### How the density of Ga3InSbP3 (Pmm2) responds to strain along [100] under uniaxial stress

This search looks for the strain along [100] under uniaxial stress that brings the density of Ga3InSbP3 (Pmm2) to 4.685 g/cm³. A deviation of up to 0.005 g/cm³ is accepted. All runs use PET-OMat-S in UPET 0.3.1. Calculations could be carried out at -2.4, -1.2, 0, +1.2 and +2.4 % and at no other settings.

We begin at 0 %. The result is 4.632 g/cm³. The value obtained so far is too low. Since stretching a crystal usually lowers its density, the search moves to -2.4 %. This run gives 4.688 g/cm³. The result falls within the tolerance. In total, the search took two runs.